The aim is to identify which of 12 films with (11-20) faces has an electron affinity of 4.27 eV, within 0.08 eV. The electron affinity is calculated for one candidate at a time with LDA in GPAW. The geometries were taken from an earlier relaxation with PBEsol. The following values of band gap were taken from earlier calculations on the candidates.

| candidate | crystal structure | film | band gap (eV) |
|---|---|---|---|
| GaInP2(11-20) | R3m | 4.0 Å | 0.560 |
| NaInSe2(11-20) | R-3m | 7.9 Å | 1.690 |
| InAuTe2(11-20) | P3m1 | 6.8 Å | 0.657 |
| GaAlSb2(11-20) | R3m | 8.7 Å | 0.654 |
| HgCdSe2(11-20) | P3m1 | 6.5 Å | 1.337 |
| BeGeAsP(11-20) | R3m | 7.5 Å | 0.279 |
| GaInAsN(11-20) | – | 7 Å, As at the surface | 0.187 |
| Sc2Al3Ga5N10(11-20) | – | 8 Å, Sc at the surface | 2.114 |
| MgBeO2(11-20) | P3m1 | 10.5 Å | 3.442 |
| CdGeAsP(11-20) | R3m | 4.1 Å | 1.098 |
| Cd2PI(11-20) | R3m | 8.7 Å | 1.294 |
| In2PN(11-20) | R3m | 5.7 Å | 0.381 |

Earlier results for films with (11-20) faces show that those with a larger band gap mostly have a smaller electron affinity. This is used to guide the choice of candidates. Starting with NaInSe2(11-20), a value of 3.95 eV was obtained. As the last result is too low, Cd2PI(11-20), with a smaller band gap (1.294 eV), was calculated next and gave 4.22 eV. The result lies within the tolerance, and the crystal is taken as the one that was looked for.